**Finding a target mean nearest-neighbour distance among crystals that contain copper**

There are 12 crystals that contain copper to choose from, and the goal is a mean nearest-neighbour distance of 2.546 Å within 0.040 Å. Candidates are calculated in turn with SevenNet-0 in SevenNet 0.13.0.

The mean atomic mass is already known for every candidate and is listed below.

\begin{tabular}{lrr}
\hline
candidate & structure & mean atomic mass (u) \\
\hline
LaCeCu2Sn2 & P-3m1 & 107.3 \\
CuAgO & half-Heusler & 62.5 \\
Ga4NiCu4Au & P4mm & 78.9 \\
CuRu & WC type & 82.3 \\
Cu3AgO2 & R-3m & 55.1 \\
LiGa2CuS4 & I-42m & 42.3 \\
Cs2CuAsBr6 & Fm-3m & 88.4 \\
NiCu & Cmmm & 61.1 \\
Be3CuO4 & Amm2 & 19.3 \\
Al4NiCu2Ru & Cmmm & 49.3 \\
Al2Cu2Au3Pd2 & P3m1 & 109.4 \\
Zn2CuO3 & P6\_3mc & 40.4 \\
\hline
\end{tabular}

Earlier results for crystals that contain copper show that those with a higher mean atomic mass mostly have a larger mean nearest-neighbour distance. That guides the choice of the next candidate.

1. Starting with CuRu, the calculated mean nearest-neighbour distance is 2.629 Å.
2. Too high. The next candidate is Ga4NiCu4Au, whose mean atomic mass is lower at 78.9 u, and it gives 2.556 Å.

This is close enough to 2.546 Å, and the search ends here after two runs.